### Searching crystals that contain potassium for a target effective electron mass

The target is an effective electron mass of 0.318 mₑ, with a tolerance of 0.060 mₑ. There are 11 crystals that contain potassium to choose from. Each effective electron mass comes from a PBEsol calculation in GPAW 26.7.0.

Previously calculated values of the minimum direct gap are shown below. Each row is one candidate.

| candidate | minimum direct gap (eV) |
|---|---|
| K4AgAuSbAs (Cm) | 1.135 |
| KInSe2 (I4/mcm) | 1.758 |
| KInS2 (R-3m) | 2.151 |
| KBr (CsCl type) | 4.268 |
| K2Ag2TeSe (P4mm) | 0.513 |
| K2LiVS4 (Fddd) | 1.472 |
| K4PCl (P-6m2) | 0.536 |
| KBaI2Br (P4/mmm) | 3.381 |
| K3Na2Cl5 (Immm) | 4.936 |
| K3NaCr2O8 (P-3m1) | 2.957 |
| K2HgCl2F2 (I4/mmm) | 3.417 |

Earlier results for crystals that contain potassium show a trend. Those with a larger minimum direct gap mostly have a larger effective electron mass. This trend guides the choice of candidates.

Candidate one is K4PCl. Its calculated effective electron mass is 0.177 mₑ.

The value falls short of the target. The search moves to a larger minimum direct gap. K2LiVS4 has 1.472 eV and gives 1.594 mₑ.

This is too high. So a crystal with a smaller minimum direct gap is next: K4AgAuSbAs, with 1.135 eV. It gives 0.315 mₑ.

This matches the target of 0.318 mₑ within the tolerance. The search ends with this crystal.